We determine the biaxial strain in the (0001) plane at which the maximum zone-centre phonon frequency without LO shift of ZnSnO3 (R3c) reaches 615.34 cm⁻¹, within 2.00 cm⁻¹, using PBE calculations in the unnamed plane-wave code. Calculations are available only at 0, +1, +2 and +3 %.

At 0 %, the first calculation yields 641.82 cm⁻¹. Because the first run, at the end of the range, produced a value above the target, the search continued on the only side left. The run at +1 % gave 629.27 cm⁻¹.

A straight line through the last two runs reaches the target at about +2.1 %. The nearest available setting, +2 %, gives 616.43 cm⁻¹. The target of 615.34 cm⁻¹ is thus met within the tolerance, and the search stops here.